At which pressure does the mean nearest-neighbour distance of Ba2ZrTiO6 (P4/mmm) reach 2.1328 Å, within 0.0030 Å? Calculations with CHGNet 0.3.0+D3(BJ) in the chgnet package are used to answer this. Calculations are available at 0, 4, 8, 12 and 16 GPa and at no other settings.

We begin at 4 GPa, where the calculation yields 2.1715 Å. It is known that pressure usually brings the atoms closer together. Given a value that is too high, the search turns to 12 GPa, where the result is 2.1431 Å.

The linear estimate from the last two runs is about 14.9 GPa, and the nearest available setting, 16 GPa, yields 2.1307 Å. The target of 2.1328 Å is thereby met within the tolerance, after three runs in all.